Matching a target band gap within a set of crystals that contain antimony

The aim of this numerical experiment is to find, among 11 crystals that contain antimony, one whose band gap is 3.046 eV within 0.090 eV. The band gap is calculated with PBE in Quantum ESPRESSO, one candidate at a time. The structures used here were not relaxed in the present calculations but had previously been relaxed with PBEsol. The following table lists the mean atomic mass of each candidate, which is already known.

```
candidate    structure  mean atomic mass (u)
Sb3N5             Cmcm                 54.41
K3Sb          P6_3/mmc                 59.76
TaInBiSbO8          Cm                 62.88
GaInSb2          P-4m2                107.02
Sb2O5             Cmmm                 46.22
AlInSbAs          Pmm2                 84.62
In4SbAs3          P3m1                100.73
AlSbO3             R3m                 39.35
Ba2Pd4Sb2PN       P4mm                 98.88
NaSbTe2           R-3m                 99.99
CaPb2Sb2         P-3m1                139.60
```

In earlier results for crystals that contain antimony, those with a higher mean atomic mass have mostly shown a smaller band gap, and the selection of candidates relies on this. The first candidate is TaInBiSbO8, for which the band gap comes out as 2.184 eV. The result is below the target, so we continue with Sb2O5, a candidate with a lower mean atomic mass (46.22 u), and obtain 0.000 eV. With Sb2O5 the value moved in the wrong direction, so the mean atomic mass alone does not decide the result. Nevertheless, the search is continued. Since the result lies below the target, we turn to a crystal with a lower mean atomic mass, namely AlSbO3 at 39.35 u. It gives 3.031 eV. This crystal thus meets the target within the tolerance, which concludes the search after three runs.